Among 11 crystals that contain hafnium, I looked for one with a density of states near the Fermi level of 0.311 states/eV per atom, within 0.010 states/eV per atom, calculating the density of states near the Fermi level with PBE in CP2K for one candidate at a time. The table below lists the mean nearest-neighbour distance of each candidate, as known from earlier calculations.

```
candidate  structure  mean nearest-neighbour distance (Å)
HfIrSi2         Pmma                               2.5535
HfNiGe2       Pmc2_1                               2.5175
Hf3NiSi4          Pm                               2.4834
Zr4Hf3In        Pmm2                               3.1440
LuMg6Hf        P-6m2                               3.1715
Hf2Si3Ge          C2                               2.6592
HfWN2          P-3m1                               2.2224
ZrHfNb2N4       Pmm2                               2.2268
HfMoS5          I4mm                               2.2923
Hf3VCN3         Amm2                               2.2071
HfMoCN          P3m1                               2.2152
```

In earlier results for crystals that contain hafnium, the mean nearest-neighbour distances and densities of states near the Fermi level mostly rise together, a larger mean nearest-neighbour distance going with a higher density of states near the Fermi level. I used this when choosing among the candidates. The search began with Hf3NiSi4, which gave 0.498 states/eV per atom. To bring the value down, the next crystal needed a smaller mean nearest-neighbour distance. I took Hf3VCN3, with 2.2071 Å, and the result was 0.312 states/eV per atom. This is the crystal sought. The search took two runs in total.